**Searching crystals that contain aluminium for a given longitudinal speed of sound**

Calculations with PET-OMAD-S in UPET, done one candidate at a time, were used to find which of 11 crystals that contain aluminium has a longitudinal speed of sound of 9.03 km/s, within 0.10 km/s. The table lists the mean nearest-neighbour distance for each candidate, from previous calculations.

```
candidate          mean nearest-neighbour distance (Å)
Al3Ga3InAs7 (Cm)                                2.4647
Ti2AlW (P4_2/mmc)                               2.5014
Al2BSb3 (P3m1)                                  2.4658
Sc2AlIn2N5 (R3m)                                2.2121
Al2SbP (P-4m2)                                  2.4687
AlGaIn2N4 (P3m1)                                1.9757
ScTaAl2As2 (F222)                               2.6749
MgZnAl4O8 (F-43m)                               1.9234
AlNi (R-3m)                                     2.4879
Al3CoIr2 (P-3m1)                                2.5144
AlGa3InSb5 (R3m)                                2.6661
```

Earlier results for crystals that contain aluminium show that those with a larger mean nearest-neighbour distance mostly have a lower longitudinal speed of sound. That guides the choice here.

1. I started with AlNi. Result: 6.12 km/s.
2. Since the value is too low, a smaller mean nearest-neighbour distance is needed. AlGaIn2N4, with 1.9757 Å, gives 6.37 km/s.
3. That is below target. Next is MgZnAl4O8, with a smaller mean nearest-neighbour distance of 1.9234 Å. Result: 8.98 km/s.

That is close enough to 9.03 km/s to be within the tolerance, so this crystal is the one sought.